Which of 9 caesium vacancies had a defect formation energy of 4.371 eV, within 0.090 eV? We calculated one candidate after another with PBE in the unnamed code. Values of outward shift of the neighbours for all candidates were already available from earlier calculations:

| candidate | crystal structure | defect | mean outward shift of neighbours (Å) |
|---|---|---|---|
| Cs2Rb2BrCl3 | Pmm2 | Cs vacancy (site 2 of 2), +0.8% biaxial strain in the (100) plane, cell of 31 atoms | -0.047 |
| Cs2SnI6 | Fm-3m | Cs vacancy, cell of 35 atoms | 0.064 |
| Cs2PtCl6 | Fm-3m | Cs vacancy, cell of 35 atoms | 0.059 |
| CsLaZnTe3 | Cmcm | Cs vacancy, cell of 35 atoms | 0.003 |
| CsCu2Br3 | Cmcm | Cs vacancy, cell of 23 atoms | 0.035 |
| CsCaCl3 | Cmmm | Cs vacancy, −1.5% biaxial strain in the (110) plane, cell of 29 atoms | 0.111 |
| Cs2SnCl6 | Fm-3m | Cs vacancy, cell of 35 atoms | 0.071 |
| Cs4PBr | R-3m | Cs vacancy (next to 1 Br, 6 Cs and 3 P), cell of 23 atoms | -0.159 |
| Cs2Tl2Cl3F3 | R3m | Cs vacancy (12-fold site), cell of 29 atoms | 0.096 |

In earlier results for caesium vacancies, the defect formation energy was mostly higher when the outward shift of the neighbours was larger. The candidates were chosen with this in mind.

1. The search began with the Cs vacancy in Cs4PBr, at 0.882 eV.
2. The result was below the target, so the Cs vacancy in Cs2PtCl6 came next, at a larger outward shift of the neighbours of 0.059 Å. It gave 5.377 eV.
3. A linear estimate from the last two results gave an outward shift of the neighbours of about 0.010 Å. The closest remaining candidate was the Cs vacancy in CsLaZnTe3 (0.003 Å), which gave 3.030 eV.
4. The linear estimate pointed to an outward shift of the neighbours of about 0.035 Å. Among the remaining candidates, the Cs vacancy in CsCu2Br3 was nearest with 0.035 Å, and it gave 3.136 eV.

The search closed after four runs without a result. Judged by the values obtained and the rule guiding the search, the outward shift of the neighbours sought lay between 0.035 Å and 0.059 Å. None of the candidates not yet computed fell within those limits. The closest value was 5.377 eV, for the Cs vacancy in Cs2PtCl6.